The target is a minimum direct gap of 3.537 eV, within 0.100 eV, among 16 crystals that contain silicon. We evaluate the candidates singly with PBE+D3 in VASP. A relaxation with PBE precedes these calculations and fixes the structures.

For every candidate, we know the mean atomic mass in advance, as the table shows.

| candidate | structure | mean atomic mass (u) |
|---|---|---|
| Si3N4 | P6_3/m | 20.0 |
| SiC | zinc blende | 20.0 |
| SiC | P6_3mc | 20.0 |
| SiGeO4 | P2_1/c | 27.5 |
| Si3Ge3N8 | Pm | 29.6 |
| SiO2 | P4_12_12 | 20.0 |
| SiGeO4 | Fmmm | 27.5 |
| SiO2 | C222_1 | 20.0 |
| MgSiO3 | R-3 | 20.1 |
| ZnSiN2 | R3m | 30.4 |
| SiO2 | P3_121 | 20.0 |
| SiO2 | C2 | 20.0 |
| Si3SnC4 | P3m1 | 31.4 |
| SiO2 | P6_322 | 20.0 |
| Na4SiO4 | P-1 | 20.4 |
| SiCO4 | C222_1 | 17.3 |

The choice follows a trend in earlier results for crystals that contain silicon: a higher mean atomic mass usually comes with a smaller minimum direct gap. The search starts with SiC (zinc blende) and yields 4.522 eV. Since the value lies above the target, we choose a higher mean atomic mass and calculate MgSiO3 (20.1 u), which gives 5.910 eV. With MgSiO3, the value moves away from the target despite the rule of thumb. The mean atomic mass is thus not the only factor, and we go on. Since the value lies above the target, we choose a higher mean atomic mass and calculate SiGeO4 (Fmmm) (27.5 u), which gives 3.547 eV. With this result the search finds its crystal and stops after three runs.